Screening of crystals that contain zirconium for a target shear modulus

Target: a shear modulus of 21 GPa, within 2 GPa, among 11 crystals that contain zirconium. Each candidate is calculated separately with PET-MAD-S 1.6 in UPET.

The formation energy of each candidate, known from earlier calculations, is listed below.

| candidate | formation energy (eV/atom) |
|---|---|
| ScZrH4 (R-3m) | -0.69 |
| Zr2Ti3 (Cm) | 0.05 |
| ZrTi2Nb2N5 (R3m) | -1.62 |
| ZrTaV4 (Pmma) | -0.02 |
| Zr2Nb3N5 (R-3m) | -1.46 |
| Zr4AlSiN2 (P-6m2) | -1.24 |
| Zr2Ge2PCl (P4mm) | -0.99 |
| ZrTiPt2Si4 (Pm) | -0.66 |
| ZrTiSi2 (Cmmm) | -0.51 |
| ZrTaSi2 (R-3m) | -0.44 |
| Zr3Te2S (R32) | -1.23 |

In earlier results for crystals that contain zirconium, formation energy and shear modulus mostly move in opposite directions, with a higher formation energy corresponding to a lower shear modulus. Candidates are chosen accordingly.

Starting with ZrTi2Nb2N5 gives 102 GPa. Too high. Moving to a higher formation energy, Zr2Ti3 (0.05 eV/atom) is calculated next and gives 21 GPa. With a deviation from 21 GPa inside the tolerance, this crystal is the one sought.